Work function among films that contain palladium

Target: work function of 4.593 eV, tolerance 0.040 eV, among 8 films that contain palladium. Work function is computed per candidate, using r2SCAN+D3(BJ)-ATM in the unnamed code. Mean nearest-neighbour distance of the candidates, from earlier calculations:

| candidate | crystal structure | film | mean nearest-neighbour distance (Å) |
|---|---|---|---|
| PdPt2(110) | I4/mmm | 7.8 Å | 2.72 |
| Pd4Mo(10-11) | R-3m | 4.7 Å | 2.59 |
| Pd3PtTe2Se2(10-10) | – | 7 Å, Se at the surface | 2.67 |
| PdGe(001) | Pnma | 12.4 Å | 2.49 |
| PdPt(101) | P4/mmm | 9.0 Å | 2.72 |
| CuPd3Sn4(10-10) | P-3m1 | 7.1 Å | 2.62 |
| ZrPd7As2(100) | I4/mmm | 4.0 Å | 2.52 |
| Pd3PtTe4(10-10) | – | 7 Å, Te at the surface | 2.72 |

For films that contain palladium, a larger mean nearest-neighbour distance has mostly gone with a larger work function in earlier results. That trend steers the selection.

Pd4Mo(10-11) is run first and gives 4.806 eV.

This is too high, so a crystal with a smaller mean nearest-neighbour distance comes next: ZrPd7As2(100), whose mean nearest-neighbour distance is 2.52 Å. It gives 4.591 eV.

This crystal is the one the search was looking for.